## Screening crystals of space group I-42d that contain nitrogen by their band gap

The task is to find, among 16 crystals of space group I-42d that contain nitrogen, a crystal whose band gap is 4.701 eV, allowing a deviation of 0.100 eV. We calculate the candidates one after another with r2SCAN in VASP 6.6.1. For each candidate, the mean nearest-neighbour distance is known from earlier calculations and is shown below.

```
candidate	mean nearest-neighbour distance (Å)
BeSiN2	1.749
ScAlN2	1.959
GaAlN2	1.904
CdGeN2	1.967
CaTiN2	2.048
MgCN2	1.428
ScInN2	2.123
CuPN2	1.757
CuSbN2	2.043
MgSnN2	2.080
CaSiN2	1.922
InBN2	1.755
TiZnN2	1.955
ZnCN2	1.414
InAlN2	1.964
MgGeN2	1.923
```

Among crystals of space group I-42d that contain nitrogen, a larger mean nearest-neighbour distance has mostly gone together with a smaller band gap in earlier results. This helps us decide which candidate to try next. The first candidate is TiZnN2, with a calculated band gap of 1.985 eV. Because this is too low, the next run is for MgCN2, a crystal with a smaller mean nearest-neighbour distance (1.428 Å). It yields 4.643 eV. With this result we have found the crystal we were looking for, and no further candidates need to be examined.